We are given 12 crystals that contain ruthenium and need one with a density of states near the Fermi level of 1.214 states/eV per atom, to within 0.040 states/eV per atom. Candidates are calculated one by one using LDA in FLEUR MaX-R8.1. All geometries come from an earlier relaxation with r2SCAN.

For every candidate, the mean atomic mass is known in advance:

```
candidate,mean atomic mass (u)
Al2CoRu (P4/mmm),53
TaRu2 (P6_422),128
RuSe2 (rutile),86
TiNb2Ru3 (P4/mmm),89
Sr2TiRuO6 (P4/mmm),42
Al3Ru2 (P-3m1),57
PtRu2W (Amm2),145
VRu (CsCl type),76
RuB2 (Pmmn),41
Al3CoNiRu (P3m1),50
Al4CuRu (C2/m),45
TiNbRu2 (Heusler),86
```

Earlier results for crystals that contain ruthenium show that those with a higher mean atomic mass mostly have a higher density of states near the Fermi level. This guides the choice of the next candidate.

1. For Al2CoRu, the first candidate, the result is 0.594 states/eV per atom.
2. To bring the value up, the next candidate has a higher mean atomic mass: TiNb2Ru3 (89 u). It returns 0.990 states/eV per atom.
3. As the value falls short of the target, the next candidate should have a higher mean atomic mass. This is TaRu2, at 128 u, which gives 1.222 states/eV per atom.

That result matches the target of 1.214 states/eV per atom, and the search stops after three runs.